**Search among films that contain oxygen for a specified ionisation energy**

Calculations with PBEsol in VASP 6.6.1 were performed for one candidate at a time, in order to identify among 13 films that contain oxygen one whose ionisation energy is 7.83 eV, within 0.10 eV.

Earlier calculations have provided the mean nearest-neighbour distance for each candidate. These values are given below.

| candidate | crystal structure | film | mean nearest-neighbour distance (Å) |
|---|---|---|---|
| In2O3(0001) | R-3c | 12.1 Å | 2.091 |
| HfTiTeO3(001) | – | 7 Å, Te at the surface | 2.075 |
| BaSrCuO3(010) | Imm2 | 8.1 Å | 2.111 |
| LaBiSe2O(100) | P4/nmm | 8.2 Å | 2.511 |
| MgAs2O6(100) | P4_2/mnm | 6.7 Å | 1.804 |
| Mg2Sn3O8(100) | C2/m | 4.9 Å | 1.971 |
| ZrO2(010) | Pnma | 3.4 Å | 1.955 |
| CdO(110) | zinc blende | 10.7 Å | 2.150 |
| SiGeO4(010) | Pc | 21.2 Å | 1.653 |
| Ge2N2O(010) | Cmc2_1 | 11.6 Å | 1.776 |
| ZrHfO4(001) | – | 8 Å, O at the surface | 2.009 |
| BaSnPbO4(001) | – | 13 Å, Pb at the surface | 2.231 |
| MgZn2O3(100) | C2 | 9.7 Å | 1.927 |

For films that contain oxygen, earlier results indicate that the ionisation energy is mostly lower where the mean nearest-neighbour distance is larger. This was taken into account when the candidates were chosen.

The first candidate is Ge2N2O(010), whose ionisation energy was calculated as 6.66 eV. A crystal with a smaller mean nearest-neighbour distance was needed after this low value, and SiGeO4(010), at 1.653 Å, was calculated, giving 7.89 eV. The search was accordingly concluded, this crystal being the one that was looked for.